The minimum direct gap of crystals of four elements and a search for a target value

Here we search 15 crystals of four elements for a minimum direct gap of 2.511 eV. The tolerance is 0.090 eV. We calculate one candidate after the other with optB88-vdW in Quantum ESPRESSO 7.5. We did not relax the structures with the same method. That step was done with PBEsol. Each candidate comes with a known mean atomic mass, listed here:

```
candidate   structure  mean atomic mass (u)
Cd3TeSeS         Imm2                    96
BaHfGa2O6       I-42m                    55
K3BaSe2Cl      P4/mmm                    64
Ba2ZnTeO6       Fm-3m                    56
YGaInN3          C2/m                    53
ScAl2In2N5        R3m                    40
Ba2ZnMoO6       Fm-3m                    53
K3BaSe2I       P4/mmm                    77
Ba2ZnWO6        Fm-3m                    62
YAlGa2N4        P-42m                    39
K3BaSe2Br      P4/mmm                    70
Mg3TeSeS         Imm2                    52
GeSn4Te4Se        R3m                   114
Ba4GeTe4Se        R3m                   121
Y2ScAl2N5         R3m                    35
```

Among crystals of four elements, a higher mean atomic mass mostly goes with a smaller minimum direct gap, according to earlier results. That helps us pick the next candidate.

We start with Mg3TeSeS. The result is 2.129 eV. This is too low, so we go to a crystal with a lower mean atomic mass. That is ScAl2In2N5, with 40 u. Its result is 1.269 eV. ScAl2In2N5 moved us away from the target. The mean atomic mass alone does not decide the result. The search continues. We are below the target. So we look for a lower mean atomic mass. Y2ScAl2N5, at 35 u, gives 2.534 eV. This is the crystal we were looking for.